The task is to find which of 10 crystals of three elements has a maximum instantaneous d-shell moment of 1.168 μB, give or take 0.030 μB. Each candidate is calculated in turn with PBEsol+DMFT, using w2dynamics. The crystal structures used here had been relaxed beforehand with a different method, r2SCAN. DMFT describes the paramagnet at 600 K. The starting point is the maximum lasting d-shell moment of each candidate, which earlier calculations have already supplied:

```
candidate  structure  max. lasting moment of a d shell (μB)
MnGaRu2      Heusler                                  2.838
ZrZnNi4        F-43m                                  0.072
HfMo2N          Cmmm                                  0.108
TiNbC2          R-3m                                  0.058
HfTi2N          Cmmm                                  0.077
TiVS4         I4_1md                                  0.568
Co3IrSi4          R3                                  0.078
ZrAlNi2     P6_3/mmc                                  0.031
Ta3MoSi2        Fmm2                                  0.140
TaNbSi          Fmmm                                  0.060
```

In earlier results for crystals of three elements, the maximum lasting d-shell moment and the maximum instantaneous d-shell moment have mostly risen together, so that a larger maximum lasting d-shell moment meant a larger maximum instantaneous d-shell moment. The search follows this trend.

The calculation for ZrZnNi4, the first candidate, gives 1.003 μB. The result is below the target. Turning to a crystal with a larger maximum lasting d-shell moment, we pick Ta3MoSi2 (0.140 μB) and get 1.757 μB. The last result lies above the target, which calls for a smaller maximum lasting d-shell moment. The candidate HfTi2N, at 0.077 μB, yields 1.572 μB. So the search ends without finding the crystal it was looking for. Taken together, the earlier results and the search rule narrow the maximum lasting d-shell moment down to between 0.072 μB and 0.077 μB, a window that none of the remaining candidates enters. The nearest approach to the target of 1.168 μB was made by ZrZnNi4, with 1.003 μB.